## Target volume per atom of Co5CuS8 (F-43m) and the biaxial strain in the (111) plane that yields it

This section determines the biaxial strain in the (111) plane that gives Co5CuS8 (F-43m) a volume per atom of 14.70 Å³, within 0.01 Å³, from PET-OMat-S calculations in UPET. The available settings are limited to -0.5, 0, +0.5 and +1 %.

We start at +1 % and obtain 14.92 Å³.

The current value is too high. Since stretching a crystal usually gives it more volume, the next run uses 0 % and gives 14.77 Å³.

From a straight line through the two most recent runs, the target lies at roughly −0.47 %. At −0.5 %, the closest available setting, we find 14.70 Å³.

This lies within the tolerance of the target, and the search ends here.